Selection of a crystal of prescribed band gap from crystals that contain chlorine

Which of 12 crystals that contain chlorine has a band gap of 6.89 eV (tolerance 0.20 eV)? Candidates are evaluated sequentially with HSE06@PBE in GPAW. Input structures were relaxed with PBEsol in a separate step. Prior values of mean atomic mass for every candidate are given in the table below.

| candidate | structure | mean atomic mass (u) |
|---|---|---|
| Cs2AgSbCl6 | Fm-3m | 71 |
| Cs2TeBr3Cl3 | Fmm2 | 82 |
| SrCl2 | fluorite | 53 |
| CsClO3 | P2_1/m | 43 |
| Cs2Pb2Br3Cl3 | R-3m | 103 |
| LaB2ClO4 | P-1 | 32 |
| Tl2BrCl | Amm2 | 131 |
| Tl3Br2Cl | P-6m2 | 135 |
| NaAgCl2 | R-3m | 50 |
| Cs4MgAs2Cl12 | R-3m | 60 |
| Cs3BiCl6 | Fm-3m | 82 |
| RbClO3 | R3m | 34 |

Among crystals that contain chlorine, previous calculations indicate that those with a higher mean atomic mass mostly have a smaller band gap, which is used to select the next candidate.

The search starts with Cs2TeBr3Cl3: 2.84 eV. The last value lies below the target. Moving to a lower mean atomic mass, LaB2ClO4 (32 u) is calculated, and 7.40 eV is obtained. A linear estimate in mean atomic mass gives about 38 u. The best match left is RbClO3 (34 u), with 6.78 eV. This crystal meets the criterion. The search ends after three runs.